# Adjustment of biaxial strain in the (0001) plane for a prescribed band gap of GaAlN2 (P3m1)

At which biaxial strain in the (0001) plane does the band gap of GaAlN2 (P3m1) reach 4.032 eV, within 0.020 eV? This is determined by calculations with G0W0@PBE in VASP 6.6.1. The structures used here were obtained beforehand by relaxation with PBEsol. No settings other than 0, +1, +2 and +3 % were considered in the calculations.

The value obtained in the first run, at 0 %, is 4.306 eV. A value that was too high was obtained in the first run, which used one of the two extreme settings. The remaining candidates all lay on one side, and +1 % was taken next. The result was 4.216 eV. A straight line through the last two runs reaches the target at about +3.0 %. The nearest available setting is +3 %, which gives 3.817 eV. The target is estimated at about +1.9 % by a straight line through the two latest runs. The nearest setting that can be used is +2 %, and it gives 4.021 eV. The deviation from the target is within the tolerance. The search was therefore closed.